We have been determining, by calculation with PBE in the unnamed plane-wave code, which share of Ge replaced by As gives Ge7Sn (Amm2) a lattice parameter a of 4.231 Å to within 0.004 Å. Our runs are restricted to 0, 3.57, 7.14 and 14.29 %, which means any answer must come from among these points.

The search opened with a run at 0 %, which gave 4.157 Å.

After the first run, made at an extreme of the range, came out too low, the direction of the search was fixed, and the following run at 3.57 % produced 4.175 Å.

Following a straight line through the previous two results, we expected to meet the target at about 14.7 %. The closest available setting, 14.29 %, gave 4.233 Å.

The run at 14.29 % gave 4.233 Å, which satisfies the target of 4.231 Å. In total the search took three runs.

The following table gathers the runs covered so far and keeps them in the order in which they were done.

```
share replaced (%)  a (Å)
0                   4.157
3.57                4.175
14.29               4.233
```